## Mean nearest-neighbour distance of AlGaIn2O6 (R3) as a function of biaxial strain in the (0001) plane

For AlGaIn2O6 (R3), the biaxial strain in the (0001) plane is varied until the mean nearest-neighbour distance is within 0.002 Å of 1.971 Å. The runs use PBE+D3(BJ) in VASP. No runs can be made at settings other than -4.5, -3, -1.5 and 0 %.

The first run, at 0 %, gives 1.983 Å.

The next run uses -3 % and gives 1.958 Å. It was chosen because the value so far is too high and stretching a crystal usually moves its atoms apart.

The last two runs define a straight line that meets the target at about -1.4 %. Running at the nearest available setting, -1.5 %, gives 1.970 Å.

The result lies close enough to the target of 1.971 Å, so no further run is needed.

All runs are summarised below in order of execution.

```
strain (%)	mean nearest-neighbour distance (Å)
0	1.983
-3	1.958
-1.5	1.970
```